This page tracks a search through 13 crystals of four elements for an effective electron mass of 1.79 mₑ within 0.06 mₑ, with each candidate calculated separately in GPAW at the PBE level. The table below collects the minimum direct gap for every candidate, taken from earlier calculations.

\begin{tabular}{lrr}
\hline
candidate & structure & minimum direct gap (eV) \\
\hline
LaScSi2O7 & C2 & 4.759 \\
Sr2BiAsO6 & I4/m & 2.346 \\
KNaGeF6 & F-43m & 5.678 \\
Y3ZnTlP4 & P-43m & 1.807 \\
CsTlAs2F12 & P-1 & 5.004 \\
ScHf2TaO8 & I-4 & 3.962 \\
ZnBeTeSe & P3m1 & 1.200 \\
MgZn5Cd2S8 & P3m1 & 1.602 \\
Hf2SiSnO8 & P2 & 3.725 \\
HfSnPb2O6 & R3m & 3.012 \\
KSbN2O8 & R-3 & 2.401 \\
BaTa2Nb2O11 & R-3m & 2.548 \\
HfGeSn2O8 & Imm2 & 1.484 \\
\hline
\end{tabular}

The choice is guided by a pattern seen in earlier results for crystals of four elements: a larger minimum direct gap mostly comes with a larger effective electron mass.

The first candidate is Hf2SiSnO8, and its effective electron mass comes out as 1.66 mₑ.

Below target. The next choice is ScHf2TaO8, with a larger minimum direct gap of 3.962 eV. Its result is 1.80 mₑ.

Since the result agrees with the target value, 1.79 mₑ, within the tolerance, this is the crystal we wanted.